**Which of the crystals that contain aluminium has the wanted band gap**

Candidates: 12 crystals that contain aluminium. Wanted: a band gap of 1.47 eV, tolerance 0.06 eV. The band gap is computed candidate by candidate with PBE+D3(BJ) in Quantum ESPRESSO 7.5. Before these calculations, the geometries were relaxed with PBE.

Already available for all candidates: the mean atomic mass.

| candidate | structure | mean atomic mass (u) |
|---|---|---|
| AlB5P6 | Cm | 22.24 |
| AlIn | P4/mmm | 70.90 |
| LiAlS2 | R3m | 24.51 |
| Al2GaInO6 | Cm | 33.45 |
| Al5SbAs2P2 | R3m | 46.85 |
| AlGa6Sb4As3 | R3m | 82.65 |
| BaAl2SiPb | P3m1 | 85.32 |
| AlGa2InSb4 | R3m | 96.04 |
| Al6Sb2AsP3 | C2 | 47.77 |
| AlCuTe2 | I-42d | 86.43 |
| AlGaInSb3 | Pmn2_1 | 96.13 |
| GaAlSb2 | R3m | 85.06 |

Earlier results for crystals that contain aluminium show a trend. Those with a higher mean atomic mass mostly have a smaller band gap. This guides the choice of the next candidate.

The first candidate is Al6Sb2AsP3. Its band gap comes out as 0.82 eV.

That is too low. Next comes a crystal with a lower mean atomic mass: LiAlS2, at 24.51 u. It gives 1.50 eV.

This is the crystal the search was for. The search ends.